## Selection of a crystal by volume per atom from crystals of space group P6_3/mmc that contain manganese

We sought, among 9 crystals of space group P6_3/mmc that contain manganese, a crystal with a volume per atom of 14.10 Å³ to within 0.20 Å³. Candidates were calculated one after another with PET-OMat-S using UPET.

Below, each candidate is listed together with its known mean atomic mass.

| candidate | mean atomic mass (u) |
|---|---|
| MnMoN2 | 45 |
| Mn3Ir | 89 |
| MnCoSn | 78 |
| Mn2Mo | 69 |
| TiMn2 | 53 |
| ZrMn2 | 67 |
| MnCoSi | 47 |
| MnCoPb | 107 |
| MnInPt | 122 |

For crystals of space group P6_3/mmc that contain manganese, earlier results indicate that the volume per atom is mostly larger where the mean atomic mass is higher. The search made use of this relation.

The calculation for MnInPt, taken first, gives 17.55 Å³. The value lies above the target. The next candidate, Mn3Ir, has a lower mean atomic mass of 89 u and gives 11.56 Å³. Linear estimation from the two most recent results points to a mean atomic mass of about 103 u. Among the remaining crystals, MnCoPb, with 107 u, is closest and gave 15.99 Å³. With the target set at 14.10 Å³, the search did not yield a matching crystal. The rule applied throughout, together with the results obtained, constrains the mean atomic mass of the wanted crystal to lie between 89 u and 107 u. None of the candidates not yet examined falls in this window, and the best approximation remains MnCoPb, with 15.99 Å³.